For a set of 9 crystals that contain selenium, a candidate with a band gap of 2.3 eV, within 0.1 eV, was sought. The calculations were performed with VASP and TPSS, one candidate at a time. Prior to these calculations, all structures were relaxed at the r2SCAN level. Values of the mean atomic mass, available for all candidates beforehand, are collected below.

```
candidate             mean atomic mass (u)
Pt2SeS (P4/mmm)                      125.3
Cd3SeS2 (Imm2)                        80.1
Hg2SnTe2Se (P-3m1)                   142.3
CuBiSeO (P4/nmm)                      91.9
Mg3Zn3Se4S2 (Pmn2_1)                  54.1
HfTiSe4 (Cmmm)                        90.4
Zn3Te2Se (C222)                       88.4
Cd4TeSeS2 (Pm)                        90.0
TlAg2Se2 (I4/mmm)                    115.6
```

The choice of the next candidate was based on earlier results for crystals that contain selenium, according to which a higher mean atomic mass is mostly accompanied by a smaller band gap.

The calculation for Hg2SnTe2Se, chosen as the first candidate, yielded 0.0 eV. A crystal with a lower mean atomic mass was required, since the result was too low. For Cd3SeS2, with 80.1 u, the calculation yielded 1.0 eV. Since the value fell short of the target, Mg3Zn3Se4S2, with a lower mean atomic mass of 54.1 u, was calculated next, yielding 2.3 eV. With this value, the crystal sought was found, and no further candidates were examined.